The volume per atom of Ge (P6_3/mmc) is to be brought to 21.8 Å³, within 0.1 Å³, by choosing the pressure. Tersoff calculations in LAMMPS 22 Jul 2025 are used. Runs can be made at 0, 1.5, 3 and 4.5 GPa only.

The first run is made at 0 GPa. The result is 22.6 Å³.

The result so far was too high. Since pressure lowers the volume per atom, the next run used 3 GPa. It gave 21.8 Å³. The result lies within the tolerance. No further runs were needed.